This section searches 13 carbon vacancies for a defect formation energy of 1.0 eV, with a tolerance of 0.2 eV. The defect formation energy is calculated for each candidate in turn, with PBE in GPAW 26.7.0. The candidates and their maximum shift of a host atom, as found in earlier calculations, are as follows.

| candidate | crystal structure | defect | max. shift of a host atom (Å) |
|---|---|---|---|
| SnC | P6_3mc | C vacancy (site 2 of 2), cell of 31 atoms | 0.10 |
| NbGaC2 | P6_3mc | C vacancy (next to 1 Ga and 3 Nb), cell of 31 atoms | 0.17 |
| HfC | P6_3mc | C vacancy (site 2 of 2), cell of 31 atoms | 0.18 |
| Zn5TeC2 | P-62m | C vacancy, −2% biaxial strain in the (0001) plane, cell of 23 atoms | 0.31 |
| SiC | wurtzite | C vacancy, cell of 35 atoms | 0.05 |
| Ga4C3 | R-3m | C vacancy (6-fold site), cell of 27 atoms | 0.06 |
| ZrHf3C4 | R-3m | C vacancy (next to 3 Hf and 3 Zr), cell of 31 atoms | 0.07 |
| Si5SnC6 | R3 | C vacancy (site 3 of 4), cell of 23 atoms | 0.04 |
| HfTa3WC5 | R3m | C vacancy (site 1 of 5), cell of 29 atoms | 0.15 |
| Si3GeC4 | P3m1 | C vacancy (site 4 of 4), cell of 31 atoms | 0.12 |
| Si2GeC | Cm | C vacancy, +2% biaxial strain in the (10-10) plane, cell of 31 atoms | 1.60 |
| HfSiC2 | R3m | C vacancy (next to 3 Hf and 1 Si), cell of 27 atoms | 0.22 |
| Ti2AlC | P6_3/mmc | C vacancy, cell of 31 atoms | 0.06 |

Earlier results for carbon vacancies show that those with a larger maximum shift of a host atom mostly have a lower defect formation energy. This guides the choice of the next candidate.

For the first candidate, the C vacancy in HfC, the result is 2.0 eV.

Since the value is too high, the search turns to a larger maximum shift of a host atom, choosing the C vacancy in Zn5TeC2 (0.31 Å). It gives 0.0 eV.

A straight line through the last two results puts the target at a maximum shift of a host atom of about 0.24 Å. Among the crystals left, the C vacancy in HfSiC2 comes nearest, at 0.22 Å, and gives 1.1 eV.

Since the value is within the tolerance, this crystal is the answer, and no further crystals need to be checked.